Which of 9 films with (311) faces has a surface energy of 2.11 J/m², within 0.06 J/m²? We calculate the surface energy one candidate at a time with MEAM in LAMMPS 22 Jul 2025.

Earlier calculations give the mean nearest-neighbour distance of each candidate, as the following table lists.

```
candidate	crystal structure	film	mean nearest-neighbour distance (Å)
Rh(311)	fcc	11.4 Å	2.685
Fe3Pt(311)	Cu3Au type	5.5 Å	2.531
Pt(311)	fcc	7.1 Å	2.660
Pd(311)	fcc	3.5 Å	2.642
NiCu2(311)	fluorite	11.4 Å	2.359
Ir(311)	fcc	10.4 Å	2.711
AlNi3(311)	Cu3Au type	4.2 Å	2.435
Co(311)	fcc	13.8 Å	2.451
V(311)	bcc	4.1 Å	2.211
```

To choose candidates, we use a trend from earlier results: among films with (311) faces, a larger mean nearest-neighbour distance mostly comes with a higher surface energy. A first calculation for Ir(311) yields 3.10 J/m². Too high, so we turn to a smaller mean nearest-neighbour distance and pick AlNi3(311) (2.435 Å). The result is 2.06 J/m². That matches the target 2.11 J/m² within the tolerance, and the search stops at this crystal after two runs.